We seek the biaxial strain in the (0001) plane at which Be (hcp) has a volume per atom of 8.077 Å³ (tolerance 0.020 Å³). The volume per atom is calculated with PBEsol, using Quantum ESPRESSO 7.5. We may carry out runs at -1.6, -0.8, 0, +0.8 and +1.6 % and at no intermediate or additional settings.

A first calculation at 0 % yields 7.836 Å³. The value so far is too low. Since stretching a crystal usually gives it more volume, the next setting to try is +0.8 %, which gives 7.958 Å³. Linearly, the target would lie at about +1.58 %. The closest setting available is +1.6 %. It gives 8.080 Å³. That lies within the tolerance, and the search is complete after three runs.

The runs described above are collected in the following table, in the order they were performed.

```
strain (%)	volume per atom (Å³)
0	7.836
0.8	7.958
1.6	8.080
```